Target: band gap of HfIN (single layer) equal to 0.867 eV ± 0.010 eV, varying the biaxial strain in its plane. Method: PBEsol, run in GPAW. Only the settings -2, -1, 0, +1 and +2 % can be computed.

A first calculation at +1 % returns 1.016 eV. Since the result lies above the target and one run fixes no direction, a further run is made at −1 %. It yields 0.871 eV. The deviation from 0.867 eV is within the tolerance. The search is complete after two runs.